Choice of the strain along [010] under uniaxial stress for a prescribed mean nearest-neighbour distance of Si9SnC2 (Cm)

Calculations with PBEsol (VASP 6.6.1) are used to find the strain along [010] under uniaxial stress that brings the mean nearest-neighbour distance of Si9SnC2 (Cm) to 2.0805 Å, within 0.0004 Å. Calculations are available only at the following settings: -3, -2, -1 and 0 %.

The first run, at 0 %, gives 2.0859 Å. It is known that stretching a crystal usually moves its atoms apart. As the value so far is too high, the search moves to −1 %, which gives 2.0834 Å. A linear fit to the two most recent results places the target near −2.2 %. At −2 %, the nearest setting available, the result is 2.0806 Å. This agrees with the target within the tolerance. The search ends after three runs.

The following table gives each run described above, in the order in which it was made.

| strain (%) | mean nearest-neighbour distance (Å) |
|---|---|
| 0 | 2.0859 |
| −1 | 2.0834 |
| −2 | 2.0806 |